Goal: find the biaxial strain in its plane at which the film height of GeSb2Te2Se2 (single layer) reaches 10.26 Å, within 0.03 Å. Calculations with CHGNet 0.3.0 in the chgnet package answer this. The settings open to us are limited to 0, +1.2, +2.4 and +3.6 %.

A first calculation at +2.4 % yields 10.45 Å.

Too high, with no direction known from one run. Second run at 0 %: 10.86 Å.

By a straight line through the last two points, the target lies at about +3.5 %. The run at +3.6 %, the closest setting available, gives 10.24 Å.

Target reached within the tolerance after three runs, so no further runs are needed.